V (bcc): adjusting the share of V replaced by W to reach a given Poisson's ratio

We want to know the share of V replaced by W for which the Poisson's ratio of V (bcc) comes to 0.4262 within 0.0050. Calculations with PET-OMAD-S, carried out in UPET, will tell us. Only 25, 50, 75 and 100 % are available as settings for the runs, and any answer must be chosen from among them.

As a starting point we take 50 %, and the result is 0.3800.

The result falls short of the target. To find out which way to move, we need a second run, at 25 %, and this one gives 0.4254.

This meets the target of 0.4262 within the tolerance, and the search is complete.